Task: find the biaxial strain in the (001) plane at which the mean nearest-neighbour distance of Zr2HfN3 (Cmcm) reaches 2.225 Å within 0.003 Å, using PBEsol calculations in Quantum ESPRESSO. The available settings are -3, -2, -1 and 0 %, and no others.

First, at 0 %, the result is 2.248 Å.

The value is too high. Since stretching a crystal usually moves its atoms apart, the next setting is -2 %, which gives 2.205 Å.

The last two runs, joined by a straight line, point to about -1.1 %. At -1 %, the closest available, the result is 2.226 Å.

This matches 2.225 Å within the tolerance. The search ends after three runs.

The table lists every run above in order of execution.

\begin{tabular}{lr}
\hline
strain (\%) & mean nearest-neighbour distance (Å) \\
\hline
0 & 2.248 \\
-2 & 2.205 \\
-1 & 2.226 \\
\hline
\end{tabular}